**Finding the biaxial strain in the (0001) plane that gives HgCdTe2 (P3m1) a chosen in-plane stress**

The aim is to find the biaxial strain in the (0001) plane at which the in-plane stress of HgCdTe2 (P3m1) reaches -0.73 GPa, within 0.20 GPa. Calculations with Stillinger-Weber in LAMMPS answer this. The search is restricted to -2, -1, +1 and +2 %, since runs are possible at these settings alone.

A first calculation is made at -2 %. It yields -1.57 GPa. It is known that more stretching needs more tensile stress. With the current value too low, this fixes the side on which the next setting lies. The run at +1 % gave 0.75 GPa.

A straight line through the last two runs reaches the target at about -0.9 %. The nearest available setting is -1 %, which gives -0.76 GPa. The result meets the target of -0.73 GPa within the tolerance. No further run is needed, and the search ends after three runs.